**Tuning the minimum optical phonon frequency of GaN (zinc blende) by biaxial strain in the (110) plane**

The question is: what biaxial strain in the (110) plane brings the minimum optical phonon frequency of GaN (zinc blende) to 470.00 cm⁻¹, to within 3.00 cm⁻¹? The calculations use PET-OMat-S in UPET 0.3.1. For this question, the set of allowed settings is fixed: -2.4, -1.2, +1.2 and +2.4 %.

At +1.2 %, the first run gives 490.95 cm⁻¹. The result is too high, and one point does not give a direction. A second run at -1.2 % gives 522.96 cm⁻¹. A linear estimate from the last two runs puts the target near +2.8 %. We use the closest available setting, +2.4 %. It gives 468.46 cm⁻¹. This result is within the tolerance, and the search ends after three runs.

For reference, the runs described so far are given below in the order of calculation.

```json
[
  {"strain (%)": 1.2, "min. optical phonon at Γ (cm⁻¹)": 490.95},
  {"strain (%)": -1.2, "min. optical phonon at Γ (cm⁻¹)": 522.96},
  {"strain (%)": 2.4, "min. optical phonon at Γ (cm⁻¹)": 468.46}
]
```